A wanted defect formation energy among point defects in crystals that contain tin: search notes

Among 15 point defects in crystals that contain tin, I want the one whose defect formation energy comes to 0.90 eV within 0.20 eV. The defect formation energy is calculated with r2SCAN in VASP, candidate by candidate. Earlier calculations give the following maximum shift of a host atom for the candidates:

| candidate | crystal structure | defect | max. shift of a host atom (Å) |
|---|---|---|---|
| Si5GeSn2 | R3m | Si-on-Ge antisite, cell of 32 atoms | 0.04 |
| Si3Sn | P-4m2 | Sn interstitial, cell of 33 atoms | 2.47 |
| Si5Ge3Sn2 | Cm | Si-on-Sn antisite (next to 2 Ge and 2 Si), cell of 30 atoms | 0.18 |
| Si2Ge3SnN8 | Pm | N vacancy (site 4 of 8), cell of 27 atoms | 0.86 |
| SnC | P6_3mc | C vacancy (site 2 of 2), cell of 31 atoms | 0.11 |
| MgCu4Sn | F-43m | Sn vacancy, cell of 23 atoms | 0.29 |
| Si2GeSn | P-4m2 | Ge vacancy, cell of 31 atoms | 0.39 |
| Si3SnO8 | Cmmm | O vacancy (next to 1 O, 2 Si and 1 Sn), cell of 23 atoms | 0.77 |
| SiGeSn | P3m1 | Si vacancy (next to 3 Ge and 1 Sn), cell of 23 atoms | 0.52 |
| Hf2SiSnO8 | Cmm2 | O vacancy (site 4 of 4), cell of 23 atoms | 0.41 |
| Ba3HfSn2O9 | P4/mmm | H interstitial, cell of 31 atoms | 0.30 |
| SnSiO4 | Cmmm | O vacancy (4-fold site), cell of 23 atoms | 0.81 |
| Si5Ge4Sn3C4 | P3m1 | Sn vacancy (next to 3 C), cell of 47 atoms | 2.45 |
| Si4SnC5 | Cm | Sn interstitial, cell of 31 atoms | 1.15 |
| Si4SnC | Imm2 | Sn vacancy, cell of 29 atoms | 0.59 |

In earlier results for point defects in crystals that contain tin, maximum shifts of a host atom and defect formation energies mostly rise together, a larger maximum shift of a host atom with a higher defect formation energy. That guides which candidate I try.

1. For the Sn interstitial in Si4SnC5, the first candidate, the defect formation energy is 13.24 eV.
2. That is above the target. I move to a smaller maximum shift of a host atom and take the C vacancy in SnC (0.11 Å), which gives 0.79 eV.

It matches 0.90 eV within the tolerance, so this is the crystal I wanted.